Let's find, for WSiGe (Pm), the biaxial strain in the (001) plane at which the strain normal to the plane is 0.434 %, allowing 0.070 % either way. The calculations are done with PBE in VASP. The runs available to us cover -2, -1, +1 and +2 %, and nothing in between.

We start at +1 % and get -0.346 %.

Here is the reasoning. The value is too low, and a crystal that is stretched in a plane usually gets thinner across it. Following that, we pick -2 % and get 0.827 %.

Put a straight line through the last two results and it crosses the target around -1.0 %. The closest setting on offer is -1 %, which gives 0.388 %.

And that does it. At -1 % the value is 0.388 %, close enough to 0.434 %, and it took three runs.